# Finding the strain along [001] under uniaxial stress that gives ZrNbPb2O6 (P4/mmm) a target mean nearest-neighbour distance

Goal: a mean nearest-neighbour distance of 2.219 Å (tolerance 0.001 Å) for ZrNbPb2O6 (P4/mmm), by adjusting the strain along [001] under uniaxial stress. Method: PBE in VASP. My runs are restricted to a fixed set of settings, namely -2.25, -1.5, -0.75 and 0 %.

I started at 0 % and obtained 2.223 Å. The last value was too high. Because stretching a crystal usually moves its atoms apart, I chose -0.75 % for the next run, and it gave 2.219 Å. The result lies within the tolerance of the target, so no further runs are needed.